Calculations with PBE in Quantum ESPRESSO 7.5 were made to find at which biaxial strain in the (100) plane the volume per atom of YScInN3 (I4mm) would come to 12.97 Å³, with a tolerance of 0.04 Å³. No settings other than -3, -2, -1 and 0 % could be used for the runs.

A first run was made at 0 %. It gave 13.22 Å³. Because stretching a crystal usually gives it more volume, and the value up to this point was too high, -2 % was taken as the next setting. It yielded 12.85 Å³.

The last two runs, joined by a straight line, pointed to about -1.4 %. The next run was therefore made at -1 %, the nearest setting available, and gave 13.03 Å³. The search ended without success. Between the neighbouring settings -2 % and -1 % the result crossed the target of 12.97 Å³, but both values lay outside the tolerance. The nearer of the two was -1 %, at 13.03 Å³, and a straight line between them gave about -1.3 % for the target.

The following table gathers all the runs in the order in which they were made.

| strain (%) | volume per atom (Å³) |
|---|---|
| 0 | 13.22 |
| -2 | 12.85 |
| -1 | 13.03 |